# A search among silicon-doped crystals that contain germanium for a given substitution energy

We look for a crystal among 12 silicon-doped crystals that contain germanium whose substitution energy is -0.655 eV, to within 0.100 eV. Each candidate is calculated in turn with HSE06, using the unnamed plane-wave code.

For each candidate, the distance to the site's neighbours is already known from previous calculations. The values are:

```
candidate   crystal structure                      defect  mean distance to neighbours (Å)
Cu2GeO4              I4_1/amd  Si-doped, cell of 28 atoms                           1.6477
Hf2Ge                  I4/mcm  Si-doped, cell of 24 atoms                           2.7722
GeS2                    I-42d  Si-doped, cell of 48 atoms                           2.1348
ZnCu2GeS4               I-42m  Si-doped, cell of 40 atoms                           2.1504
Ti4Co7Ge6               Im-3m  Si-doped, cell of 34 atoms                           2.2832
Cu2GeS3                  Imm2  Si-doped, cell of 30 atoms                           2.1687
Sc4Ge3                  I-43d  Si-doped, cell of 28 atoms                           2.8497
La2MgGeO6                 R-3  Si-doped, cell of 40 atoms                           1.8053
Zn2GeSnAs4                I-4  Si-doped, cell of 40 atoms                           2.3878
GeSe2                   I-42d  Si-doped, cell of 48 atoms                           2.2832
ZnAg2GeTe4                I-4  Si-doped, cell of 32 atoms                           2.5363
Zr5Ge3               P6_3/mcm  Si-doped, cell of 32 atoms                           2.9336
```

Since earlier results for silicon-doped crystals that contain germanium show that a larger distance to the site's neighbours mostly goes with a higher substitution energy, the distance to the site's neighbours serves as a guide in this search.

1. For Si-doped Zn2GeSnAs4, the first crystal calculated, the result is -0.015 eV.
2. To bring the value down, we go to a smaller distance to the site's neighbours. The candidate Si-doped Cu2GeS3, at 2.1687 Å, gives -0.828 eV.
3. That is below the target, so we choose Si-doped Ti4Co7Ge6, whose distance to the site's neighbours of 2.2832 Å is larger. It gives -0.703 eV.

This crystal is the one sought, and the search ends with three runs in total.